Target mean nearest-neighbour distance: a search among crystals that contain selenium

Which of 9 crystals that contain selenium has a mean nearest-neighbour distance of 2.58 Å, within 0.01 Å? The mean nearest-neighbour distance is calculated for one candidate at a time, with r2SCAN+D3(BJ) in VASP. Each candidate's mean atomic mass is known in advance:

\begin{tabular}{lr}
\hline
candidate & mean atomic mass (u) \\
\hline
Ga2SeS (P-3m1) & 63 \\
Nb4TeSe4S3 (Cm) & 76 \\
Hf3TiSe8 (C2/m) & 101 \\
ZrHf2TiSe6S2 (Cm) & 86 \\
ReWSe2S2 (P-6m2) & 99 \\
TiSn2Se3S3 (R3) & 69 \\
Ga4TeSe2S (P3m1) & 75 \\
WMoSe4 (C2/m) & 99 \\
MgZnSe2 (P3m1) & 62 \\
\hline
\end{tabular}

Among crystals that contain selenium, a higher mean atomic mass mostly goes with a larger mean nearest-neighbour distance. This is known from earlier results. The search uses it to pick candidates. The search starts with TiSn2Se3S3, which gives 2.53 Å. The value is too low, so the search moves to a higher mean atomic mass. Nb4TeSe4S3 has 76 u, and its result is 2.53 Å. The result is below the target. ZrHf2TiSe6S2 has a higher mean atomic mass (86 u) and is tried next. It gives 2.58 Å. The target was 2.58 Å. This crystal meets it. No further candidates are needed.